## A worked example: strain along [010] under uniaxial stress and the band gap of ZnCdSeS (Pmc2_1)

Our question: at what strain along [010] under uniaxial stress does the band gap of ZnCdSeS (Pmc2_1) reach 0.865 eV, within 0.006 eV? We answer it with PBEsol+D3(BJ) calculations in GPAW. The crystal structures were relaxed beforehand, with PBEsol. The available settings are -1.2, 0, +1.2 and +2.4 %. No values in between can be computed here.

First try: 0 %. This gives 0.943 eV.

That is too high. One run does not tell us which way to go. So we make a second run, at −1.2 %. It gives 0.976 eV.

Fit a straight line to the last two points. The target falls at roughly +2.8 %. So we run at +2.4 %, the nearest setting. We get 0.865 eV.

The search ends here. 0.865 eV at +2.4 % meets the target of 0.865 eV.